## The biaxial strain in the (100) plane that gives Cd3HgSe2S2 (Pmm2) a chosen density

Task: find the biaxial strain in the (100) plane at which the density of Cd3HgSe2S2 (Pmm2) reaches 5.97 g/cm³, within 0.01 g/cm³. Calculations with PBEsol in VASP answer this. The available settings are -1.5, -0.75, 0, +0.75 and +1.5 %, and nothing in between can be run.

Starting at 0 % yields 5.92 g/cm³.

So far the result is too low, and stretching a crystal usually lowers its density. That points to -0.75 %, which gives 5.96 g/cm³. Here the search ends, since the result is within the tolerance.